What biaxial strain in the (0001) plane gives MoB2 (P6/mmm) the wanted density

I want the biaxial strain in the (0001) plane at which MoB2 (P6/mmm) has a density of 7.62 g/cm³, to within 0.01 g/cm³. The runs are PBEsol calculations in Quantum ESPRESSO. My calculations are restricted to -3, -2, -1 and 0 %, so the answer has to come from those runs.

At −2 % the first run gives 7.70 g/cm³.

The last result is too high, and stretching a crystal usually lowers its density. I therefore chose −1 % as the next setting. Result: 7.62 g/cm³.

The result matches the target of 7.62 g/cm³ closely enough, so I end the search.